The task is to find the biaxial strain in the (0001) plane at which the density of states near the Fermi level of WN (wurtzite) reaches 0.579 states/eV per atom, within 0.005 states/eV per atom. We answer this with PBEsol calculations in VASP. Runs are limited to -3.6, -2.4, -1.2 and 0 %, and no other setting can be chosen.

We start at 0 % and obtain 0.673 states/eV per atom. The first run used the setting at one end of the available range, and its result was too high. That leaves only the settings on one side, so the workflow moves on to -1.2 %, which gives 0.650 states/eV per atom. The last step went the right way but not far enough, so the next run is at -2.4 %, further on. It gives 0.615 states/eV per atom. The linear estimate from the last two runs is about -3.6 %, so the next run is at -3.6 %, the nearest available setting. It gives 0.580 states/eV per atom. The result is within the tolerance, which ends the search.

The runs from this workflow are gathered in the table below, in the order of execution.

| strain (%) | DOS within 0.2 eV of the Fermi level (states/eV per atom) |
|---|---|
| 0 | 0.673 |
| -1.2 | 0.650 |
| -2.4 | 0.615 |
| -3.6 | 0.580 |